Finding a crystal with a given minimum direct gap among crystals that contain silicon

The search runs over 13 crystals that contain silicon. The target minimum direct gap is 4.8 eV, within 0.2 eV. One candidate at a time gets a GLLB-SC calculation in GPAW 26.7.0. All structures had already been relaxed with PBEsol. The values here were calculated on those structures.

Each candidate comes with a known mean atomic mass. The table shows these values.

<table>
<tr><th>candidate</th><th>structure</th><th>mean atomic mass (u)</th></tr>
<tr><td>Si3Ge</td><td>C2/m</td><td>39.2</td></tr>
<tr><td>ZrSi4GeN8</td><td>F-43m</td><td>27.7</td></tr>
<tr><td>Mg2SiGeN4</td><td>P2_1</td><td>25.7</td></tr>
<tr><td>Si5Ge7</td><td>Cm</td><td>54.1</td></tr>
<tr><td>Si3GeO8</td><td>P-4</td><td>23.7</td></tr>
<tr><td>ZnSiP2</td><td>I-42d</td><td>38.9</td></tr>
<tr><td>Si2Ge</td><td>P3m1</td><td>42.9</td></tr>
<tr><td>TiSi2O6</td><td>C222</td><td>22.2</td></tr>
<tr><td>HfSiC2</td><td>Cm</td><td>57.6</td></tr>
<tr><td>SiGeSn2O8</td><td>Immm</td><td>38.8</td></tr>
<tr><td>Si5PbC6</td><td>P3m1</td><td>35.0</td></tr>
<tr><td>Si3GeO8</td><td>P2/m</td><td>23.7</td></tr>
<tr><td>SiGe3O8</td><td>R-3</td><td>31.2</td></tr>
</table>

We can lean on earlier results for crystals that contain silicon. In those, the minimum direct gap is mostly smaller where the mean atomic mass is higher. So we pick candidates with that in mind.

The search begins with TiSi2O6. Its minimum direct gap is 6.8 eV. The value is above the target. Next comes a crystal with a higher mean atomic mass: ZrSi4GeN8, at 27.7 u. Its result is 4.7 eV. This meets 4.8 eV within the tolerance. So the search has found its crystal.